### SiC (P3m1): density as controlled by strain along [1-100] under uniaxial stress

The question addressed here is what strain along [1-100] under uniaxial stress gives SiC (P3m1) a density of 3.083 g/cm³, to within 0.004 g/cm³. Each step is a calculation with PET-OMAD-S, carried out in UPET 0.3.1. The available settings are limited to -2, -1, 0, +1 and +2 %.

The search begins at 0 %, which yields 3.107 g/cm³. The value so far is too high. Since stretching a crystal usually lowers its density, the next run used +1 %, which gave 3.085 g/cm³. This meets the target within the tolerance, and the search finished after two runs.